At which share of S replaced by Te does the band gap of MoSeS (single layer) reach 1.45 eV, within 0.02 eV? Calculations with r2SCAN in VASP 6.6.1 answer this question. For this search, the permitted settings are 0, 25, 50, 75 and 100 % and no others.

A first run at 25 % results in 1.52 eV.

One run leaves the direction open, and the value is too high. The second run, at 50 %, gives 1.46 eV.

The target of 1.45 eV is met within the tolerance, and no further runs are needed.